**Biaxial strain in the (001) plane needed for a given density in Ir2SiGe (P2_1)**

Search over biaxial strain in the (001) plane for Ir2SiGe (P2_1). Target density: 14.448 g/cm³ ± 0.020 g/cm³. Method PET-MAD-S 1.6, program UPET. Runs are possible only at -1.5, -0.75, 0, +0.75 and +1.5 %.

The starting run, at +0.75 %, yields 14.267 g/cm³. Current result: too low. Because stretching a crystal usually lowers its density, 0 % is the setting to try next. The run gives 14.360 g/cm³.

Straight-line estimate: -0.71 %. Next run at -0.75 %, the nearest available, returns 14.441 g/cm³. Close enough to the target of 14.448 g/cm³. Search finished.